The aim was to identify which of 11 films with (11-20) faces that contain arsenic had an ionisation energy of 4.93 eV within 0.01 eV. Candidates were calculated one after the other with PBEsol in VASP 6.6.1.

The mean nearest-neighbour distance of each candidate, known from earlier calculations, is listed below.

```
candidate           crystal structure                   film  mean nearest-neighbour distance (Å)
Ga2In2AsP2N(11-20)                  –  8 Å, N at the surface                                 2.19
AlGaAsP(11-20)                   P3m1                  5.9 Å                                 2.37
Ga5Sb2As2P(11-20)                 R3m                  4.1 Å                                 2.41
Ga3In2As4P(11-20)                 R3m                  4.1 Å                                 2.41
In5Sb3As2(11-20)                  R3m                  4.5 Å                                 2.69
Al4GaSb2As3(11-20)                R3m                  8.3 Å                                 2.51
CdGeAsP(11-20)                    R3m                  8.2 Å                                 2.36
Cd2AsI(11-20)                     R3m                  9.0 Å                                 2.63
GaIn4Sb3As2(11-20)                R3m                  6.7 Å                                 2.68
AlInSbAs(11-20)                   R3m                  6.5 Å                                 2.57
Ga3In2SbAs4(11-20)                R3m                  6.3 Å                                 2.50
```

For films with (11-20) faces that contain arsenic, earlier results indicated that the ionisation energy was mostly lower when the mean nearest-neighbour distance was larger. The choice of candidates followed this trend.

The calculation for AlGaAsP(11-20), the first candidate, yielded 5.50 eV. The value lay above the target, and the search moved to a larger mean nearest-neighbour distance. The candidate In5Sb3As2(11-20), with a mean nearest-neighbour distance of 2.69 Å, gave 4.92 eV. This value fell within the tolerance, so the crystal was accepted and the search was concluded.